Problem: from 10 crystals that contain indium, find a crystal with a minimum optical phonon frequency of 28.9 cm⁻¹ (tolerance 2.0 cm⁻¹). The minimum optical phonon frequency is computed with MACE-MPA-0 in MACE for one candidate at a time. Values of bulk modulus, known from earlier calculations, are as follows for each candidate.

| candidate | structure | bulk modulus (GPa) |
|---|---|---|
| InCu6Sn | P-6m2 | 105.6 |
| Sc3Zn2InO8 | Cm | 139.6 |
| InAuS2 | P3m1 | 31.7 |
| YSc8InN10 | P-1 | 177.2 |
| In6SbAs4P | R3 | 51.0 |
| RbInS2 | I4/mcm | 21.9 |
| CsInS2 | I4/mcm | 20.1 |
| GaIn4P5 | R3m | 68.1 |
| AlGaIn3P5 | Cm | 78.2 |
| InAg5PO6 | P312 | 130.6 |

Among crystals that contain indium, earlier results show a common trend: the higher the bulk modulus, the higher the minimum optical phonon frequency, in most cases. This trend directs the search.

For GaIn4P5, chosen first, the result is 41.0 cm⁻¹.

This is too high, so a crystal with a lower bulk modulus is taken next: In6SbAs4P, with 51.0 GPa. It gives 45.1 cm⁻¹.

The result for In6SbAs4P moved away from the target, contrary to the rule of thumb. The bulk modulus is therefore not all that determines the result. The search continues. A candidate with a lower bulk modulus should bring the value down. The next one is RbInS2, whose bulk modulus is 21.9 GPa, and it gives 42.5 cm⁻¹.

The last value is too high. Choosing a lower bulk modulus leads to CsInS2, with a bulk modulus of 20.1 GPa, which gives 28.0 cm⁻¹.

This crystal is the one sought, and the search ends.